## Mean nearest-neighbour distance of HfTi4N5 (Immm) as a function of pressure

Below, the pressure is varied for HfTi4N5 (Immm) until its mean nearest-neighbour distance lies within 0.0010 Å of 2.1280 Å. The calculations were done in VASP 6.6.1 with PBE. Calculations are available only at the following settings: 0, 2, 4 and 8 GPa.

At 0 GPa, the first run gives 2.1328 Å.

The value so far is too high. Since pressure usually brings the atoms closer together, the next run moves to 2 GPa, which gives 2.1277 Å.

The result lies within the tolerance, and no further runs are needed.